Density of GaIn2P3 (Cm) as a function of share of Ga replaced by Al

The task is to locate the share of Ga replaced by Al for which the density of GaIn2P3 (Cm) equals 4.37 g/cm³, with a tolerance of 0.03 g/cm³. All runs use PET-OMAD-S in UPET. Calculations are available only at 0, 25, 50, 75 and 100 %, so the question can be answered only for these settings.

A first calculation is made at 100 % and gives 4.10 g/cm³. Because the opening run at the extreme end of the range already produced a value below the target, the search could move in one direction only. At 75 % the result was 4.23 g/cm³. From a straight line through the latest two points, the target is expected at about 48 %. The next run therefore uses 50 %, the closest available setting, and yields 4.35 g/cm³. In total three runs were needed, as this result falls within the tolerance.